Our task is to find, among 12 films that contain tellurium, a crystal whose electron affinity equals 4.141 eV within 0.030 eV. Calculations with PBEsol in Quantum ESPRESSO 7.5 are carried out for one candidate at a time. It should be mentioned that the crystal structures had been relaxed with PBE before these values were calculated. For each candidate, the band gap has already been calculated. The table gives these values.

\begin{tabular}{lrrr}
\hline
candidate & crystal structure & film & band gap (eV) \\
\hline
In2TeC(11-20) & R3m & 8.0 Å & 0.62 \\
Cd3Te2Se(010) & Imm2 & 6.9 Å & 1.43 \\
Cd5Te4Se(11-20) & R3m & 9.2 Å & 1.27 \\
Pb3TeSe2(100) & Immm & 8.9 Å & 0.79 \\
ZnCdTe2(11-20) & P3m1 & 9.0 Å & 1.67 \\
CdTe(110) & – & 12 Å, Te at the surface & 1.17 \\
HgTe(110) & zinc blende & 9.4 Å & 0.57 \\
Cd5Te3Se2(110) & – & 12 Å, Se at the surface & 0.92 \\
AgInTe2(100) & P-42\_1m & 14.7 Å & 0.79 \\
Ge2TeS(010) & Cm & 4.0 Å & 1.02 \\
BeTe(11-20) & wurtzite & 16.0 Å & 2.11 \\
Sr3Cd3Ge3Te8Se4(100) & – & 13 Å, Se at the surface & 0.69 \\
\hline
\end{tabular}

Earlier results for films that contain tellurium show that those with a larger band gap mostly have a smaller electron affinity. This guides the choice of the next candidate.

For Cd3Te2Se(010), the first candidate, the electron affinity is found to be 4.033 eV. The result falls short of the target. We therefore turn to Cd5Te4Se(11-20), whose band gap is smaller at 1.27 eV, and obtain 4.137 eV. This crystal is therefore the one sought, and the search ends here.